### Which strain along [001] under uniaxial stress gives the wanted effective electron mass for BaSrZr2O6 (Pmm2)

The task is to find the strain along [001] under uniaxial stress at which the effective electron mass of BaSrZr2O6 (Pmm2) reaches 0.564 mₑ, within 0.004 mₑ. Calculations with LDA in SIESTA answer it. Only -2.4, 0, +1.2 and +2.4 % can be used. Other settings are not available for runs.

First run: at -2.4 %, the value is 0.459 mₑ. No setting lies past the one used first. That first value was too low. The search can therefore move in one direction only. It moves to +1.2 %, which gives 0.555 mₑ.

The last step went the right way. It did not go far enough. The next run is at +2.4 %. It gives 0.564 mₑ. The target is met. The search ends here, after three runs.

The table lists all runs described above. They appear in the order they were made.

| strain (%) | electron mass (mₑ) |
|---|---|
| -2.4 | 0.459 |
| 1.2 | 0.555 |
| 2.4 | 0.564 |